Finding the biaxial strain in the (0001) plane that gives Si7SnC8 (P3m1) a target strain normal to the plane

Using PET-OMAD-S in UPET 0.3.1, we looked for the biaxial strain in the (0001) plane at which the strain normal to the plane of Si7SnC8 (P3m1) equals 0.22 % to within 0.04 %. Because runs can only be done at -1.6, -0.8, +0.8 and +1.6 %, the question has to be settled at one of these settings.

A first run at +1.6 % comes out at −0.37 %. Our current value is too low. Physics points the way here: a crystal that is stretched in a plane usually gets thinner across it. Following that, we moved to −0.8 % and obtained 0.22 %. The result is within the tolerance, which completes the search after two runs.